## The biaxial strain in its plane at which Ga4TeSeS2 (single layer) reaches a given band gap

The runs below search for the biaxial strain in its plane that gives Ga4TeSeS2 (single layer) a band gap of 1.878 eV, allowing 0.007 eV either way. They were done with r2SCAN in GPAW 26.7.0. Calculations exist at 0, +1, +2 and +4 %. Settings in between were not run.

The first setting tried is +2 %, and the result is 1.860 eV.

This is too low. With one run it is not yet clear which way to go, so a second run is made at +1 %. It gives 1.877 eV. That lies close enough to the target of 1.878 eV, so no further runs are needed.